At which pressure does the density of La2MoSbSe2 (P-4m2) reach 7.075 g/cm³, within 0.010 g/cm³? PBE calculations in Quantum ESPRESSO answer this. The entries for this crystal cover 0, 1, 2 and 3 GPa and no other settings.

A first calculation at 0 GPa yields 6.797 g/cm³. The value so far is too low. Since pressure raises the density, the next run uses 2 GPa, which gives 6.992 g/cm³.

By linear estimate from the last two runs, the target lies near 2.9 GPa. The run at 3 GPa, the closest setting available, gives 7.081 g/cm³. This is within the tolerance of the target, and the search ends after three runs.